Among 11 point defects in crystals that contain phosphorus, we looked for a change in volume per atom of 1.10 %, within 0.07 %. The change in volume per atom was computed with r2SCAN+D4 in the unnamed code for one candidate at a time. We list below the distance to the site's neighbours of each candidate. The values come from earlier calculations.

| candidate | crystal structure | defect | mean distance to neighbours (Å) |
|---|---|---|---|
| AlIn4As2P3 | R3m | S-doped, cell of 30 atoms | 2.6317 |
| AlGaInP3 | P3m1 | Mg-doped, +1% biaxial strain in the (0001) plane, cell of 24 atoms | 2.4887 |
| AlInP2 | P-4m2 | Mg-doped, cell of 32 atoms | 2.5099 |
| Ga3AsP2 | Cm | Se-doped, cell of 36 atoms | 2.5296 |
| Al4SbAs2P | P-42m | Si-doped, cell of 64 atoms | 2.4456 |
| CdP2 | Pna2_1 | Tl-doped, cell of 24 atoms | 2.7370 |
| Ga6PN5 | Cm | 20% C | 1.9644 |
| AlGaIn2P4 | Pm | 25% Si | 2.5191 |
| B3PC6N2 | P1 | O-doped, cell of 48 atoms | 1.7435 |
| Al4Ga2As3P3 | P3m1 | Be-doped, cell of 48 atoms | 2.2470 |
| Ga7As3P4 | R3 | In-doped, cell of 28 atoms | 2.5447 |

Among point defects in crystals that contain phosphorus, a larger distance to the site's neighbours mostly goes with a larger change in volume per atom, according to earlier results. This trend guided the search.

The first candidate is AlGaIn2P4 with 25% Si. Its change in volume per atom is 2.52 %. To lower the result, we chose Ga6PN5 with 20% C, whose distance to the site's neighbours is smaller (1.9644 Å). This gives 0.97 %. The value is too low. The next candidate, Be-doped Al4Ga2As3P3, has a larger distance to the site's neighbours of 2.2470 Å and gives −1.12 %. The result for Be-doped Al4Ga2As3P3 moved away from the target, against the rule of thumb. The distance to the site's neighbours is not all that counts. To raise the result, we chose Mg-doped AlInP2, whose distance to the site's neighbours is larger (2.5099 Å). This gives 1.08 %. The search ends with Mg-doped AlInP2, which gives 1.08 %, after four runs.